Biaxial strain in the (0001) plane as a control parameter for the mean nearest-neighbour distance of Sb2Te3 (R-3m)

This section describes a search for the biaxial strain in the (0001) plane that brings the mean nearest-neighbour distance of Sb2Te3 (R-3m) to 3.0549 Å, with a tolerance of 0.0010 Å. All runs use PBE+D3(BJ) in VASP. The available settings are limited to -1, 0, +1 and +2 %, and no runs are possible at other values.

The search is started at 0 %, where 3.0352 Å is found. Because stretching a crystal usually moves its atoms apart and the current value is too low, +1 % is chosen for the next run. It yields 3.0447 Å.

A linear estimate places the target at about +2.1 %. Since +2 % is the nearest setting available, the next run is made there, with a result of 3.0543 Å. With this result inside the tolerance, the search is complete after three runs.